Looking through films that contain phosphorus for the right ionisation energy

Here is the search for an ionisation energy of 5.01 eV, within 0.04 eV, among 11 films that contain phosphorus. Each candidate was calculated in turn with LDA in GPAW 26.7.0. The crystal structures were relaxed with r2SCAN before these calculations. For each candidate, the band gap is known from previous calculations:

```
candidate         crystal structure    film  band gap (eV)
AlGaAsP(11-20)                 P3m1   9.8 Å           1.37
Ba2TlPCl2(11-20)              P-6m2   8.9 Å           0.41
AlGa2P3(100)                     C2   5.8 Å           0.48
BP(10-10)                  wurtzite  13.8 Å           0.44
YPO4(110)                  I4_1/amd  12.2 Å           4.74
Cd2PCl(11-20)                  P3m1   6.4 Å           1.00
OsP2(010)                      Pnnm  14.7 Å           0.50
AlP(11-20)                 wurtzite  11.6 Å           1.81
CaZn2P2(10-11)                P-3m1  12.3 Å           0.89
Ga5As4P(100)                   Imm2   4.0 Å           1.61
Al2AsP(11-20)                   R3m   3.9 Å           2.11
```

Among films that contain phosphorus, a larger band gap has mostly gone with a higher ionisation energy in earlier results. That steered which candidate I picked next.

I started with AlGaAsP(11-20), which gave 5.52 eV. Since the result was too high, I moved to a crystal with a smaller band gap, CaZn2P2(10-11) (0.89 eV), and got 4.99 eV. That matches the target of 5.01 eV, so the search among the crystals ended here after two runs.